The question is at which pressure the density of Al4Sb2AsP (Pmm2) reaches 3.957 g/cm³, within 0.020 g/cm³. This is answered by calculations with LDA in GPAW 26.7.0. Only a fixed set of settings can be used for the runs, namely 0, 2, 4 and 8 GPa.

The initial run was done at 8 GPa and yields 4.250 g/cm³. The value so far is too high. Since pressure raises the density, the next run uses 2 GPa, which gives 3.970 g/cm³. The result is close enough to the target of 3.957 g/cm³, and two runs were needed in total.